The aim is a volume per atom of 16.69 Å³ for ZrGe2 (Cmcm), within 0.07 Å³. The share of Ge replaced by Si required is searched for with PBEsol in VASP. No settings other than 0, 25, 62.5, 75 and 100 % were considered in the runs.

The search is started at 0 %, which gives 17.77 Å³.

Since the value at the extreme setting was already too high, the search is limited to the settings on one side. 62.5 % is tried next and gives 16.86 Å³.

A straight line through the last two runs reaches the target at about 74 %. The nearest available setting, 75 %, gives 16.68 Å³.

This is within the tolerance, and the search is ended.